Using MACE-MPA-0 in MACE, I looked for the biaxial strain in the (110) plane that brings the volume per atom of TiCrN2 (P4/mmm) to 8.83 Å³, to within 0.03 Å³. Keep in mind that we can run it at -2.4, -1.2, 0, +1.2 and +2.4 %, and at no other setting.

The first run, at +2.4 %, gave 9.12 Å³. Up to now the value is too high. It is known that stretching a crystal usually gives it more volume. Following that, the search moves on to 0 %, where the result is 8.82 Å³. That meets the target within the tolerance, so there was no need to go further. In all, the search used two runs.